# Selection of a crystal by longitudinal speed of sound from crystals of three elements

Which of 13 crystals of three elements has a longitudinal speed of sound of 3.4 km/s, within 0.1 km/s, is determined with MACE-MPA-0 in MACE 0.3.16, the longitudinal speed of sound being calculated for one candidate at a time.

Earlier calculations give the following values of the volume per atom for the candidates.

```
candidate	structure	volume per atom (Å³)
HfSiC2	P6_3mc	13.5
Sn4Se7S	R3m	27.4
ErNbO4	Cmmm	13.5
Al2Pd9Ge	P4/mmm	15.1
Fe2CoPd	Pmmm	12.8
ZnAl6In3	P1	20.4
YGaN2	Cm	14.8
Th2ZrO6	P-3m1	13.7
CoNi2Pd	R3m	12.3
Fe2PdPt	C2/m	14.2
TaRuO4	P2_1/c	10.6
TaW2Mo	P4/mmm	16.4
Zn2PbS3	P-3m1	19.7
```

Earlier results for crystals of three elements show that a larger volume per atom mostly goes with a lower longitudinal speed of sound. This is used to guide the choice.

Al2Pd9Ge is calculated first and yields 4.8 km/s. Since the target has been exceeded, ZnAl6In3 is chosen for its larger volume per atom of 20.4 Å³, and it gives 3.6 km/s. Too high a value is obtained, so the search moves to a larger volume per atom. For Sn4Se7S, with 27.4 Å³, the result is 3.4 km/s. The crystal sought is thus found after three runs.